Searching films that contain tantalum for a target density of states near the Fermi level

The question is which of the 13 films that contain tantalum reaches a density of states near the Fermi level of 0.50 states/eV per atom within 0.03 states/eV per atom. Each candidate gets its own calculation with r2SCAN in the unnamed code. The candidates and their mean nearest-neighbour distances from earlier calculations are listed in the table.

| candidate | crystal structure | film | mean nearest-neighbour distance (Å) |
|---|---|---|---|
| Ta6Al7(10-11) | – | 13 Å, Al at the surface | 2.634 |
| Ti2TaBi(110) | P4/mmm | 7.4 Å | 2.794 |
| Ta2Mo2CN(100) | I-4m2 | 6.5 Å | 2.092 |
| Ta3NbWC5(100) | – | 9 Å, W at the surface | 2.083 |
| ZrTa3C4(010) | P2_1/m | 8.0 Å | 2.145 |
| Ta4InTe4Se4(001) | F-43m | 11.2 Å | 2.608 |
| Ta6SiC5(100) | – | 10 Å, Ta at the surface | 2.162 |
| Ta5W7Mo2(100) | – | 11 Å, Mo at the surface | 2.682 |
| TaNbC2(11-20) | R-3m | 4.7 Å | 2.169 |
| TaNb2N3(010) | Amm2 | 4.4 Å | 2.109 |
| TiTaNbC3(11-20) | P3m1 | 7.7 Å | 2.117 |
| Ta5CoMo4(110) | P4/mmm | 6.8 Å | 2.689 |
| TaNbRu2(110) | P4/mmm | 4.3 Å | 2.611 |

The candidates are films that contain tantalum. In earlier results for such crystals, a larger mean nearest-neighbour distance mostly went with a higher density of states near the Fermi level. This rule guides the search. The first candidate is Ta5W7Mo2(100). Its density of states near the Fermi level comes out at 1.25 states/eV per atom. This is above the target. A candidate with a smaller mean nearest-neighbour distance is needed, and Ta3NbWC5(100) (2.083 Å) is chosen. It gives 0.38 states/eV per atom. A straight line through the last two results puts the target at a mean nearest-neighbour distance of about 2.166 Å. Of the candidates left, TaNbC2(11-20) is closest, at 2.169 Å. It gives 0.51 states/eV per atom. Its value meets the target of 0.50 states/eV per atom. This is the crystal that was looked for.